The aim is to find the biaxial strain in the (001) plane at which TiV4Si3 (I4/mcm) has a density of 5.06 g/cm³, to within 0.02 g/cm³. I use PBE in VASP 6.6.1. The settings I can compute are limited to -2.4, -1.2, 0, +1.2 and +2.4 %.

Run one, at 0 %: 5.19 g/cm³. So far the result is too high. Because stretching a crystal usually lowers its density, the next run used +1.2 %. It gives 5.11 g/cm³.

A straight line through the last two runs reaches the target at about +2.0 %. The nearest available setting is +2.4 %, which gives 5.02 g/cm³. I stop here without a hit. The target, 5.06 g/cm³, falls between the results for the adjacent settings +1.2 % and +2.4 %, and neither result is close enough. I record +2.4 % as the closest, with 5.02 g/cm³, and a linear estimate of about +1.9 % for the point where 5.06 g/cm³ would be reached.